Finding the thickness of a film with (110) faces that gives Li3As (Fm-3m) a chosen band gap

The question is which thickness of a film with (110) faces brings the band gap of Li3As (Fm-3m) to 0.8 eV, within 0.1 eV. Calculations with PBE in GPAW answer it. The set of possible settings is limited to 6.5, 10.8, 15.2 and 19.5 Å.

Run one is at 19.5 Å. It gives 1.2 eV.
The first setting lay at the edge of the range. The resulting value was too high. The search could only continue in one direction. It continued with 15.2 Å. The value there is 1.1 eV.
The result moved toward the target but did not reach it. A further step, to 6.5 Å, gives 0.7 eV.
This matches the target within the tolerance. The search ends here.